Using PBE in VASP, we will calculate the volume per atom of 16 crystals of space group P-6m2 that contain molybdenum one by one until we find one at 11.9 Å³, allowing a deviation of 0.3 Å³. To guide the choice, the table below gives the known mean atomic mass for every candidate.

```
candidate  mean atomic mass (u)
TaMoN2                       76
VMoN2                        44
Mo2SbP                       86
CrMoB4                       32
NbWMoC3                      68
MoSnBr2N2                    67
NbAlMoC                      57
TaMo4CN4                     63
TaW2MoP4                     96
NbMoN2                       54
Co3Ni3WMo                    79
CrMo3N4                      49
Co6WMo                       79
Mo2SiC                       58
TaMoB4                       53
MnZnAl9Mo                    38
```

What do earlier results for crystals of space group P-6m2 that contain molybdenum tell us? Mostly, a higher mean atomic mass goes together with a larger volume per atom, and we will let this guide the choice.

We begin with TaW2MoP4. Its calculated volume per atom is 14.9 Å³. That is too high, so next is a crystal with a lower mean atomic mass: Co3Ni3WMo, at 79 u. It gives 11.7 Å³. This is the crystal we were looking for, so the search is finished.